Among 12 indium-doped crystals, which one has a change in volume per atom of 0.90 % (within 0.10 %)? We compute candidates singly with PET-OMat-S in UPET. From earlier calculations we already know the distance to the site's neighbours of every candidate. The table collects these values.

```
candidate  crystal structure                      defect  mean distance to neighbours (Å)
Si5GeN8                 R-3m  In-doped, cell of 56 atoms                            2.132
ZnAl                    R-3m  In-doped, cell of 32 atoms                            2.924
Mg4ZnO5                 I4/m  In-doped, cell of 40 atoms                            2.243
Mg3Zn2O5                Immm  In-doped, cell of 50 atoms                            2.201
Si3N4                  I-43d  In-doped, cell of 28 atoms                            2.084
CoRh2O4               spinel  In-doped, cell of 28 atoms                            2.106
SiC                   P6_3mc  In-doped, cell of 32 atoms                            2.124
Hf2SiGeO8                I-4  In-doped, cell of 24 atoms                            2.302
TiNiO3                   R-3  In-doped, cell of 40 atoms                            2.185
ScSnSe2I               I-4m2  In-doped, cell of 25 atoms                            3.126
Y2Hf2O7                Fd-3m  In-doped, cell of 44 atoms                            2.169
Nb3Al                  Pm-3n  In-doped, cell of 32 atoms                            2.996
```

Earlier results for indium-doped crystals show that those with a larger distance to the site's neighbours mostly have a smaller change in volume per atom. We use this to guide the choice.

1. A first calculation for In-doped ScSnSe2I yields −0.01 %.
2. That is too low, so we take a crystal with a smaller distance to the site's neighbours: In-doped ZnAl, with 2.924 Å. It gives 2.25 %.
3. A linear estimate from the last two results suggests a distance to the site's neighbours of roughly 3.045 Å. The closest remaining candidate is In-doped Nb3Al (2.996 Å), which yields 0.93 %.

With this the target 0.90 % is reached, and this crystal is our answer. The search uses three runs.